Finding a target Fermi velocity among crystals of space group P-6m2

Search among 8 crystals of space group P-6m2 for a Fermi velocity of 4.80 ×10⁵ m/s, within 0.10 ×10⁵ m/s. Each Fermi velocity is calculated separately, with SCAN in VASP 6.6.1. The crystal structures were relaxed beforehand with a different method, PBEsol. For each candidate the mean atomic mass is available in advance:

```
candidate  mean atomic mass (u)
ZrWC2                     74.77
TaWN2                     98.20
HfNbN2                    74.85
Fe2CoNi                   57.33
ZrCrN2                    42.81
ZrMoN2                    53.80
AlAu2Sn                  134.91
MgNiAsCl                  48.34
```

The choice rests on earlier results for crystals of space group P-6m2. In these, the mean atomic mass and the Fermi velocity mostly rise together.

Start with Fe2CoNi. Result: 2.64 ×10⁵ m/s. The value falls short. The choice moves to a higher mean atomic mass: HfNbN2, at 74.85 u. It gives 4.78 ×10⁵ m/s. This crystal matches the target 4.80 ×10⁵ m/s. The search stops after two runs.